# Mg2Sn (antifluorite): the pressure needed for a target lattice parameter a

For Mg2Sn (antifluorite), the pressure is sought that brings the lattice parameter a to 6.70 Å, within 0.02 Å, using r2SCAN calculations in GPAW 26.7.0. Only the settings 0, 2, 4, 6 and 8 GPa can be computed.

At 4 GPa, the first run yields 6.59 Å. It is known that pressure usually shortens the lattice parameters. The value so far is too low, so the search continues with 0 GPa, which yields 6.76 Å. Drawing a straight line through the last two points puts the target near 1.4 GPa. At 2 GPa, the nearest available setting, the value is 6.67 Å. No available setting reaches 6.70 Å within tolerance. The target lies between the results for 0 GPa and 2 GPa, and 2 GPa is the closer, at 6.67 Å. A linear estimate places the target at about 1.3 GPa.